Screening barium-doped crystals that contain silicon for a target change in volume per atom

Which of 9 barium-doped crystals that contain silicon has a change in volume per atom of 1.34 %, within 0.06 %? The candidates are calculated one by one with PBEsol in VASP 6.6.1.

Earlier calculations provide the distance to the site's neighbours for each candidate, as given in the following table.

| candidate | crystal structure | defect | mean distance to neighbours (Å) |
|---|---|---|---|
| SrPtSi | P2_13 | Ba-doped, cell of 24 atoms | 3.652 |
| SrAg2Si2 | I4/mmm | Ba-doped, cell of 25 atoms | 3.366 |
| LaCeFe2Si2 | P4mm | Ba-doped, cell of 24 atoms | 3.293 |
| CsFe2SiAs | I4mm | Ba-doped, cell of 25 atoms | 3.575 |
| KLaSiS4 | P2_1/m | Ba-doped, cell of 28 atoms | 3.121 |
| LaRu3Si2 | P6/mmm | Ba-doped, cell of 36 atoms | 3.416 |
| SrSi2 | I4_1/amd | Ba-doped, cell of 30 atoms | 3.310 |
| HfSiO4 | I4_1/amd | Ba-doped, cell of 48 atoms | 2.462 |
| La2CuSi3 | P-6m2 | Ba-doped, cell of 24 atoms | 3.267 |

The choice is guided by earlier results for barium-doped crystals that contain silicon, in which those with a larger distance to the site's neighbours mostly have a smaller change in volume per atom.

For Ba-doped La2CuSi3, the first candidate, the calculated change in volume per atom is 2.08 %. With the value too high, Ba-doped LaRu3Si2 is chosen next for its larger distance to the site's neighbours of 3.416 Å. Its result is 1.15 %. A straight line through the last two results puts the target at a distance to the site's neighbours of about 3.386 Å. Of those left, Ba-doped SrAg2Si2 comes nearest (3.366 Å), and it gives 1.36 %. This crystal is the one looked for, and no further candidates need to be examined.